Which of 9 films that contain scandium has an ionisation energy of 6.97 eV, within 0.10 eV? The ionisation energy is calculated for one candidate at a time with r2SCAN in the unnamed plane-wave code. Before these calculations, the structures had been relaxed with a different method, PBEsol. Before the search begins, the band gap of each candidate is taken from earlier calculations and listed in the table that follows.

| candidate | crystal structure | film | band gap (eV) |
|---|---|---|---|
| ScAl2InN4(11-20) | P3m1 | 6.6 Å | 1.865 |
| ScZn2Te3H(11-20) | P-6m2 | 7.8 Å | 0.969 |
| Sc2GaInN4(010) | P2_1/m | 4.7 Å | 0.255 |
| ScZnAlO4(11-20) | R3m | 4.8 Å | 3.445 |
| ScGaO3(11-20) | R3c | 7.7 Å | 3.461 |
| ScGa2InO6(100) | – | 13 Å, Sc at the surface | 3.055 |
| Sc3InN4(11-20) | R-3m | 8.0 Å | 0.718 |
| ScInO3(11-20) | R3c | 10.8 Å | 2.607 |
| Y2Sc2Si3(11-20) | P-6m2 | 4.7 Å | 0.170 |

Previous results for films that contain scandium point to a common trend, in which candidates with a larger band gap mostly have a higher ionisation energy. This trend is used to pick the next candidate.

The first crystal to be calculated is Sc3InN4(11-20), and the result is 3.80 eV. The result is below the target. The search therefore moves to a crystal with a larger band gap, ScGaO3(11-20) (3.461 eV), which gives 7.01 eV. This crystal is the one that was looked for, so the search ends here.